# The pressure at which BaSrSeO (P4/mmm) attains a prescribed band gap

This section determines, by calculation with HSE06 in VASP, the pressure that gives BaSrSeO (P4/mmm) a band gap of 2.852 eV to within 0.008 eV. The geometries on which these values rest were obtained by relaxation with PBE. At settings other than 0, 2, 4 and 6 GPa, no runs could be done.

Starting at 0 GPa, one obtains 2.902 eV. At the outermost setting the first result exceeds the target. The remaining candidates all lie on one side of it, so 2 GPa follows, with the result 2.849 eV.

This result is close enough to the target of 2.852 eV, so the search stops here, after two runs in total. The interpolated setting for exactly 2.852 eV is about 1.89 GPa.